Setting the lattice parameter a of InP (zinc blende) through the pressure

The aim here is to find the pressure at which InP (zinc blende) has a lattice parameter a of 5.903 Å, within 0.004 Å, using r2SCAN calculations in VASP. The permitted settings are fixed at 0, 1, 2 and 3 GPa, and no other values can be requested.

A first calculation at 3 GPa returns 5.827 Å. At this point the result is too low. It is known that pressure usually shortens the lattice parameters, so the search moves to 1 GPa, obtaining 5.877 Å. A straight line through the last two runs reaches the target at about 0.0 GPa. The nearest available setting is 0 GPa, which gives 5.905 Å. This meets the target of 5.903 Å within the tolerance, which concludes the search.